Adjusting the pressure to obtain a target volume per atom for Si7Ge3Sn4 (R3m)

Calculations with MACE-MPA-0 in MACE were used to establish the pressure at which Si7Ge3Sn4 (R3m) attained a volume per atom of 23.804 Å³, with a tolerance of 0.070 Å³. The grid of settings comprised 0, 1.5, 3 and 4.5 GPa only.

The initial setting was 0 GPa, giving 24.870 Å³.

The value obtained so far was too high. Since pressure lowers the volume per atom, the next run used 1.5 GPa, which gave 24.332 Å³.

A linear estimate from the last two runs placed the target near 3.0 GPa, so the next run was made at 3 GPa, the closest available setting. It gave 23.852 Å³.

This was within the tolerance, and the search ended.